Which of 9 point defects in crystals that contain palladium has a defect formation energy of 3.460 eV, within 0.100 eV? I calculated the defect formation energy for one candidate at a time, using PBE in GPAW.

Below is the maximum shift of a host atom of each candidate, taken from earlier calculations.

| candidate | crystal structure | defect | max. shift of a host atom (Å) |
|---|---|---|---|
| Pd | fcc | C interstitial, cell of 28 atoms | 0.047 |
| PdSeO3 | – | O vacancy (3-fold site), sheet, cell of 19 atoms | 0.398 |
| Li2InPd | F-43m | Li vacancy (next to 4 In and 4 Li), cell of 31 atoms | 0.156 |
| LaPd3Se4 | Pm-3n | Pd-on-Se antisite, cell of 32 atoms | 0.104 |
| LaGa6Pd | P4/mmm | La vacancy, cell of 31 atoms | 0.093 |
| V2FePd | P4/mmm | V-on-Fe antisite, cell of 32 atoms | 0.136 |
| InPd | P4/mmm | Pd vacancy, +1% biaxial strain in the (001) plane, cell of 31 atoms | 0.052 |
| PdSe2 | Pa-3 | Pd vacancy, cell of 23 atoms | 0.070 |
| Cs2PdCl4 | P4/mmm | Pd vacancy, cell of 27 atoms | 0.443 |

In earlier results for point defects in crystals that contain palladium, the defect formation energy was mostly higher where the maximum shift of a host atom was larger. I took this as the guide for the search.

1. First candidate: the V-on-Fe antisite in V2FePd, giving 0.571 eV.
2. The result is below the target, so I took the Pd vacancy in Cs2PdCl4, with a larger maximum shift of a host atom of 0.443 Å. It gives 3.446 eV.

So this crystal is the one that was wanted, and no further candidates need to be checked.